**How the biaxial strain in the (001) plane sets the band gap of SrSnO3 (Imma)**

Our aim is a band gap of 1.759 eV for SrSnO3 (Imma), within 0.020 eV, by choosing the biaxial strain in the (001) plane. We find the right setting through PBE calculations done with GPAW. We are restricted here to a fixed set of settings, namely -1.5, -0.75, 0, +0.75 and +1.5 %.

The first run, at 0 %, gives 1.678 eV.

We are too low so far, but one point alone does not show the direction. A run at −0.75 % gives 1.757 eV. The result is within the tolerance of the target value, so no further runs are needed. In total the search took two runs.